**Screening crystals that contain germanium for a target band gap**

The band gap of 9 crystals that contain germanium is to be calculated with LDA in Quantum ESPRESSO, one candidate at a time, until one meets 2.11 eV within 0.08 eV. All structures had previously been relaxed with r2SCAN, a different method from the one used for the properties. For each candidate, the mean atomic mass is already available, as shown in the following table.

| candidate | structure | mean atomic mass (u) |
|---|---|---|
| TiHg4GeSe8 | C2 | 111 |
| YGe | Cmcm | 81 |
| ZrSi2Ge4SnO16 | Cm | 34 |
| SiGeSn2O8 | Cmmm | 39 |
| SrGe2O5 | P-1 | 39 |
| GeSb2Te4 | R-3m | 118 |
| GeSnO4 | Pnc2 | 43 |
| CoGe2 | fluorite | 68 |
| SiGeSn2O8 | Pmmm | 39 |

Previous results for crystals that contain germanium suggest that their band gap mostly falls as the mean atomic mass rises, being smaller where the mean atomic mass is higher. This relation guided which candidates were tried. For the first candidate, CoGe2, the calculation gives 0.00 eV. This is too low, so a crystal with a lower mean atomic mass comes next: ZrSi2Ge4SnO16, whose mean atomic mass is 34 u. It gives 2.09 eV. Its value matches the target of 2.11 eV within the tolerance, so this crystal is the one the search was looking for.